### Finding the strain along [110] under uniaxial stress at which SnO (P4/nmm) has a desired mean nearest-neighbour distance

This study addressed the strain along [110] under uniaxial stress required for a mean nearest-neighbour distance of 2.2104 Å in SnO (P4/nmm), within 0.0010 Å. The mean nearest-neighbour distance was calculated with r2SCAN+D3(BJ) using VASP 6.6.1. Only the settings -2.4, -1.2, 0, +1.2 and +2.4 % were available for the calculations.

We started at 0 % and obtained 2.2213 Å.
The result was too high, so the next setting was taken on the side indicated by the relation that stretching a crystal usually moves its atoms apart. -2.4 % was then calculated, giving 2.2105 Å.
This value fell within the tolerance, so the search was concluded after two runs.